The basal-plane lattice thermal conductivity at 300 K of BaF2 (fluorite) should reach 7.6 W/(m K), within 0.1 W/(m K). The strain along [001] under uniaxial stress needed for this is found from PET-OMat-S+D3(BJ) calculations in UPET 0.3.1. Calculations are available only at the following settings: -2.4, -1.2, +1.2 and +2.4 %.

A first run is made at +2.4 %. It gives 5.8 W/(m K). Because the first setting lay at the limit of the range and the value came out too low, only one side is left to search. The run at -1.2 % gives 7.2 W/(m K). Drawing a straight line through the last two results puts the target near -2.2 %. At -2.4 %, the nearest setting, the value is 7.6 W/(m K). The result meets the target of 7.6 W/(m K) within the tolerance, so no further run is needed. The search took three runs.

All runs, in the order performed, are collected in the table below.

| strain (%) | basal-plane lattice thermal conductivity at 300 K (W/(m K)) |
|---|---|
| 2.4 | 5.8 |
| -1.2 | 7.2 |
| -2.4 | 7.6 |